From 14 crystals of four elements, a crystal with an effective hole mass of 2.18 mₑ, within 0.09 mₑ, was sought. Each candidate was calculated individually with PBE in CP2K. Before the properties were calculated, each structure had been relaxed at the PBEsol level. The table below gives the band gap for each candidate, as obtained in previous calculations.

| candidate | structure | band gap (eV) |
|---|---|---|
| LaYSc2O6 | Fm-3m | 2.49 |
| Ca2TaBiO6 | Pmm2 | 1.50 |
| Sc3AlInN5 | Imm2 | 1.06 |
| Ca2TiPtO6 | C2/m | 1.19 |
| Ba3Zr2SnO9 | P4/mmm | 2.59 |
| Li2ScInO4 | I-4m2 | 3.01 |
| BaHfFe2O6 | R3 | 1.06 |
| ZnCd2SeS2 | P3m1 | 0.71 |
| LaYTa2O8 | C2 | 3.97 |
| HfTiN2O | Cm | 1.55 |
| Al2Ga3InP6 | P-4m2 | 1.45 |
| Ga3InTl2P6 | P-4m2 | 0.38 |
| CsTlGe2Cl6 | P4/mmm | 0.61 |
| Sr2HfTiO6 | Amm2 | 2.64 |

Candidates were selected using the trend found earlier for crystals of four elements: a larger band gap mostly came with a larger effective hole mass. The search began with Ca2TaBiO6, which gave 1.16 mₑ. As the last result was too low, the search moved to a larger band gap and took Ba3Zr2SnO9 (2.59 eV), giving 1.18 mₑ. The next candidate, LaYTa2O8, was chosen for its larger band gap of 3.97 eV, because the previous value was too low. It gave 2.13 mₑ. This crystal met the requirement, and the search ended after three runs.